## Worked example: which of the crystals that contain boron has the wanted band gap

The task is to find, among 10 crystals that contain boron, a crystal with a band gap of 2.41 eV, within 0.20 eV. The band gap is computed for one candidate after another, using LDA in Quantum ESPRESSO. Before these calculations, all structures had been relaxed with PBE+D3(BJ).

The mean atomic mass of each candidate is already known. It is listed below.

```
candidate  structure  mean atomic mass (u)
AlB5N6         P-6m2                    14
VGeBC            R3m                    37
AlBN2             R3                    16
AlB3PN3         P3m1                    17
NaBH8O7          P-1                     9
Al2B4SbN5       Amm2                    24
B4PN3          P-6m2                    15
BSbN2             R3                    40
ScB7N8         P-6m2                    15
AlB7N8          Cmm2                    13
```

Earlier results for crystals that contain boron show a trend. Those with a higher mean atomic mass mostly have a smaller band gap. We use this to guide the choice. First we take NaBH8O7. Its band gap is 3.86 eV. That value is too high. A higher mean atomic mass should help, so we try AlB3PN3 (17 u). The result is 0.00 eV. A straight line through the last two results puts the target at a mean atomic mass of about 12 u. Of the remaining crystals, AlB7N8 comes nearest, with 13 u. It gives 3.86 eV. Too high. Next comes AlBN2, with a higher mean atomic mass of 16 u. It yields 2.00 eV. That value is too low. A lower mean atomic mass should help, so we try AlB5N6 (14 u). The result is 2.41 eV. The result agrees with the target 2.41 eV within the tolerance. The search ends with this crystal after five runs.